### Searching among crystals of four elements for a wanted maximum instantaneous d-shell moment

Out of 11 crystals of four elements, we look for a crystal whose maximum instantaneous d-shell moment comes to 3.923 μB, allowing 0.100 μB. Its maximum instantaneous d-shell moment is computed candidate by candidate with PBEsol+DMFT in w2dynamics 1.1.5 on the bands of Quantum ESPRESSO 7.5. It should be kept in mind that the geometries come from a prior relaxation with PBEsol. DMFT describes the paramagnet at 600 K. The table below lists, for each candidate, the maximum lasting d-shell moment obtained in earlier calculations.

| candidate | structure | max. lasting moment of a d shell (μB) |
|---|---|---|
| Co3Ni2IrRu2 | Pmmm | 0.867 |
| Ba2NiPtO6 | P3m1 | 0.000 |
| TiMnCo4Sn2 | P4/mmm | 3.552 |
| Mn2AlCo4Ge | P4/mmm | 3.323 |
| Mn2GaAgTe4 | I-42m | 4.267 |
| FeAg2GeSe4 | Pmn2_1 | 3.797 |
| TiAl5AgW2 | Fmm2 | 0.234 |
| InCo4Sn2Sb | I4/mmm | 0.202 |
| AlCoNiIr | Pmmm | 0.710 |
| Zr2HfTiN2 | Amm2 | 0.072 |
| Zr3Al3PdRh2 | P-62m | 0.023 |

Earlier results for crystals of four elements show that those with a larger maximum lasting d-shell moment mostly have a larger maximum instantaneous d-shell moment as well. This trend guides the choice of which candidate to try next.

1. For the first candidate, TiMnCo4Sn2, the maximum instantaneous d-shell moment is found to be 3.702 μB.
2. Being below the target, the result points toward a larger maximum lasting d-shell moment, so we calculate FeAg2GeSe4 (3.797 μB) and find 3.854 μB.

This crystal is therefore the one the search was looking for.